**Finding the biaxial strain in the (100) plane that sets the volume per atom of GaAlN2 (Cm)**

Goal: find the biaxial strain in the (100) plane that gives GaAlN2 (Cm) a volume per atom of 11.20 Å³, to within 0.03 Å³. Each run is a PBEsol calculation in VASP. The available settings are -2, -1, 0, +1 and +2 %. No other settings can be run.

We start at 0 %. The result is 10.91 Å³. So far the result is too low. We know that stretching a crystal usually gives it more volume. This points to +2 %, which gives 11.19 Å³. The result meets the tolerance. We stop here.